The thickness of a film with (100) faces that gives SnO2 (rutile) a chosen mean nearest-neighbour distance

At which thickness of a film with (100) faces does the mean nearest-neighbour distance of SnO2 (rutile) reach 2.031 Å? A deviation of 0.001 Å is allowed. The runs use PBEsol in VASP. The settings at which a calculation may be performed are restricted to 4.8, 7.2, 9.5 and 11.9 Å.

A first calculation at 9.5 Å gives 2.039 Å.

The value is above the target. The direction is not yet known. A second run at 4.8 Å gives 2.017 Å.

Between 4.8 Å and 9.5 Å the value crosses the target. A run at 7.2 Å is made inside that range. It yields 2.031 Å.

The target is 2.031 Å, and this is within the tolerance. We stop here.